# Selecting from crystals of space group I-4 that contain oxygen for a required band gap

This section describes a search over 13 crystals of space group I-4 that contain oxygen. The target is a band gap of 2.703 eV, with a tolerance of 0.090 eV, and each band gap is computed with PBEsol in CP2K 2026.2, one candidate at a time. Before these calculations, the structures were relaxed with a different method, PBE.

For every candidate we already know the mean atomic mass, as listed below.

```
candidate,mean atomic mass (u)
ZrTiSi2O8,27
ScTi2TaO8,37
ZrNbSi2O8,31
ZrSi2GeO8,29
Hf2SiGeO8,49
ScZrTiTaO8,41
ZrHfTiGeO8,43
ZrHfSi2O8,38
SrCaWMoO8,45
LuTaSi2O8,45
ScZr2TaO8,45
BaSrZrHfO6,59
ZrHfGe2O8,45
```

Earlier results suggest a useful rule for crystals of space group I-4 that contain oxygen: those with a higher mean atomic mass mostly have a larger band gap. The search followed this rule.

The first candidate is ZrHfGe2O8, and its band gap comes out as 3.807 eV. The result is above the target. We therefore pick ScTi2TaO8, whose mean atomic mass is lower at 37 u, and obtain 2.788 eV. That matches the target of 2.703 eV, and the search stops after two runs.